We want to find the pressure at which SnSiO4 (Pmmm) has a mean nearest-neighbour distance of 1.881 Å, to within 0.003 Å, using PBE calculations in VASP. Calculations are available only at the following settings: 0, 5, 10 and 20 GPa.

At 0 GPa, the first run gives 1.895 Å. The value so far is too high. Since pressure usually brings the atoms closer together, the next setting to try is 5 GPa, which gives 1.881 Å. This is within the tolerance, so the search ends here after two runs.